The question was which of 11 crystals of two elements would give an effective hole mass of 0.915 mₑ, with a tolerance of 0.030 mₑ. Candidates were calculated one after the other with PBE in FLEUR. The geometries came from an earlier relaxation with r2SCAN. For each candidate, the minimum direct gap was available from previous calculations. These values are listed here.

| candidate | structure | minimum direct gap (eV) |
|---|---|---|
| Na2Te | antifluorite | 2.087 |
| AlSb | zinc blende | 1.430 |
| PbS | rock salt | 0.438 |
| MgO | rock salt | 4.854 |
| AgI | zinc blende | 1.340 |
| CsI | CsCl type | 3.877 |
| RbI | CsCl type | 3.671 |
| SrSe | rock salt | 2.802 |
| AlAs | wurtzite | 1.784 |
| Li3Sb | P6_3/mmc | 1.826 |
| GaAs | wurtzite | 0.469 |

Earlier results for crystals of two elements showed that those with a larger minimum direct gap mostly had a larger effective hole mass, and this guided the choice of candidates.

The first candidate was AgI, whose effective hole mass came out at 0.410 mₑ. That was too low, so a crystal with a larger minimum direct gap came next: RbI, whose minimum direct gap was 3.671 eV. It gave 0.920 mₑ. This was the crystal we had been looking for, and the search ended there.